This search varies the strain along [001] under uniaxial stress for Al2GaInN4 (Cm) until its volume per atom comes within 0.020 Å³ of 12.090 Å³. Each run uses PBE+D4 in CP2K. Runs are possible only at 0, +1.5, +3 and +4.5 %.

A run at 0 % opens the search with 11.949 Å³. With the value too low, the search turns to +3 %, because stretching a crystal usually gives it more volume. The run gives 12.128 Å³. The target falls between the values at 0 % and +3 %. A run at +1.5 %, which lies between them, gives 12.040 Å³. The target, 12.090 Å³, falls between two neighbouring settings, +1.5 % and +3 %. Neither result lies within the tolerance, so no setting fits. +3 % comes nearest with 12.128 Å³. By linear interpolation, the target corresponds to about +2.4 %.

The following table gives every run, in the order it was made.

```
strain (%),volume per atom (Å³)
0,11.949
3,12.128
1.5,12.040
```